Choosing from crystals of space group Cm by band gap

Among 8 crystals of space group Cm, the aim is one with a band gap of 0.330 eV, within 0.070 eV. Candidates are calculated one after another with LDA in CP2K. Structure relaxation was done earlier, with r2SCAN.

The table gives the known mean atomic mass of each candidate.

| candidate | mean atomic mass (u) |
|---|---|
| GaAlP2 | 40 |
| AlGaB2N4 | 22 |
| Si7GeSn2 | 51 |
| MgZn4S2O3 | 40 |
| Cd2Cu4Si2Te3Se5 | 82 |
| MgCd7O8 | 59 |
| Sc3Al3In2N8 | 35 |
| Si10GePb | 47 |

Earlier results for crystals of space group Cm show that those with a higher mean atomic mass mostly have a smaller band gap. I used this to choose the candidates. The search begins with MgCd7O8, whose band gap is 0.000 eV. Too low. I moved to a lower mean atomic mass with Si7GeSn2 (51 u), which gives 0.309 eV. This is the crystal in question. The search is finished after two runs.